This protocol describes a search through 12 crystals of space group P2_1/c for a bulk modulus of 224.3 GPa, within 7.0 GPa. The candidates are calculated one by one with MACE at the MACE-MPA-0 level. For each candidate, the volume per atom is known from previous calculations, as listed here.

| candidate | volume per atom (Å³) |
|---|---|
| SiGeO4 | 8.87 |
| YTaO4 | 13.48 |
| BaLa2ZrO6 | 17.45 |
| ZnAg2O2 | 15.05 |
| CaLa2TiO6 | 13.81 |
| Ca2GeO4 | 14.92 |
| Y2ZrCdO6 | 14.23 |
| Ni2SiGe | 12.89 |
| Y2Si2O7 | 13.32 |
| IrRuO4 | 10.11 |
| IrRuSe4 | 18.32 |
| TiTaO4 | 10.50 |

To guide the choice, we rely on a trend seen in earlier results for crystals of space group P2_1/c: where the volume per atom is larger, the bulk modulus is mostly lower. We begin with IrRuO4. Result: 270.4 GPa. The result is above the target. We therefore choose a candidate with a larger volume per atom, namely Ni2SiGe (12.89 Å³), and obtain 147.8 GPa. The last two results, on a straight line, point to a volume per atom of roughly 11.16 Å³. Among those left, TiTaO4 is closest (10.50 Å³). Result: 228.9 GPa. That meets the target of 224.3 GPa, so the search stops with this crystal.